### Which share of Si replaced by Ge gives SiC (zinc blende) the maximum zone-centre vibration frequency we want

For SiC (zinc blende), I searched for the share of Si replaced by Ge that gives a maximum zone-centre vibration frequency of 746.85 cm⁻¹, within 3.00 cm⁻¹. The runs used PBEsol in VASP. The settings available to me are 0, 25, 50, 75 and 100 %, and nothing in between.

At 50 %, the first result is 790.75 cm⁻¹. That lies above the target. A second run at 75 % was needed to find the direction. It gives 775.79 cm⁻¹.

The change went the right way but fell short. Going on to 100 % gives 747.01 cm⁻¹. That is close enough to the target of 746.85 cm⁻¹, and I stopped there.